Among 10 crystals of three elements, a crystal with a band gap of 0.64 eV (tolerance 0.07 eV) was sought. Each candidate was calculated in turn with revPBE+D3(BJ) in VASP. Known values of the mean atomic mass for the candidates are tabulated below.

```
candidate  structure  mean atomic mass (u)
Cu3SbP         P-6m2                 68.67
GaInS3           R-3                 56.14
Zn2SeS         P-4m2                 60.45
Zn2SeS            Cm                 60.45
GaInN2         P-4m2                 53.14
Al2SbAs          R3m                 62.66
Li2BrCl         P3m1                 32.31
InCuO2      P6_3/mmc                 52.59
MgZnO2          P3m1                 30.42
Ca3PbO         Pm-3m                 68.69
```

Previous results for crystals of three elements had shown that a higher mean atomic mass was mostly accompanied by a smaller band gap, and the next pick was based on this.

The search started with Ca3PbO, which gave 0.00 eV. Too low. The next candidate, Al2SbAs, had a lower mean atomic mass (62.66 u) and gave 0.61 eV. The requirement was met, and no further crystals were examined.